Searching crystals of space group R3c for a chosen minimum direct gap

To find which of 11 crystals of space group R3c reached a minimum direct gap of 2.363 eV, within 0.100 eV, candidates were calculated singly with r2SCAN in GPAW.

Below are the candidates together with their formation energy, as found in earlier calculations.

```
candidate  formation energy (eV/atom)
ZrNiO3                          −2.65
Au3PS3                          −0.10
Au3AsSe3                        −0.08
Ag3AsSe3                        −0.13
BiFeO3                          −1.40
Ag3AsS3                         −0.18
HfZnO3                          −2.86
CsSnF3                          −2.67
Ag3AsO3                         −0.62
Cu3AsSe3                        −0.12
ScInO3                          −2.81
```

This rule held for crystals of space group R3c in earlier results: those with a higher formation energy mostly had a smaller minimum direct gap. It shaped the order of the search. The first candidate was Ag3AsS3, with a minimum direct gap of 1.836 eV. The value was too low, pointing to a lower formation energy. The next candidate, Ag3AsO3 with −0.62 eV/atom, gave 2.356 eV. That was close enough to 2.363 eV, so this crystal was the one the search had been looking for. It took two runs.